The aim is to find which of 9 crystals that contain yttrium has a transverse speed of sound of 5.3 km/s, within 0.1 km/s, calculating one candidate at a time with PET-MAD-S 1.6 in UPET. Each candidate's mean nearest-neighbour distance, taken from earlier calculations, appears in the following table.

```
candidate      structure  mean nearest-neighbour distance (Å)
YN             NiAs type                               2.4691
YAlN2             P4/mmm                               2.2883
LuYN2             P4/mmm                               2.4078
ThY3          Cu3Au type                               3.5815
Y2Zn8InAg           Pmmm                               2.6494
LuYCl6             Fm-3m                               2.5965
YSi2              P6/mmm                               2.6048
YPb2              P6/mmm                               3.2289
Cs2LaYZn2Te6        C2/m                               2.9462
```

For crystals that contain yttrium, earlier results indicate that transverse speed of sound mostly falls where mean nearest-neighbour distance is larger. The search uses this to pick candidates.

For the first candidate, YN, the transverse speed of sound comes out at 4.0 km/s. Too low. Next is YAlN2, whose mean nearest-neighbour distance of 2.2883 Å is smaller, with a result of 5.3 km/s. This crystal is the one that was looked for, and the search ends here.